Finding the strain along [0001] under uniaxial stress that gives Ca2TeSe (R3m) a chosen minimum direct gap

The strain along [0001] under uniaxial stress is varied until the minimum direct gap of Ca2TeSe (R3m), calculated with HSE06@PBE in GPAW 26.7.0, lies within 0.008 eV of 3.370 eV. All structures had first been relaxed, using PBEsol. Calculations are available only at -1.5, -0.75, 0, +0.75 and +1.5 %.

At 0 %, the first run gives 3.293 eV. The result lies below the target, and one run cannot tell which way to move. Trying +1.5 % gives 3.210 eV. A linear estimate from the last two runs puts the target near -1.39 %. The closest available setting is -1.5 %, which gives 3.372 eV. This meets the target of 3.370 eV within the tolerance after three runs.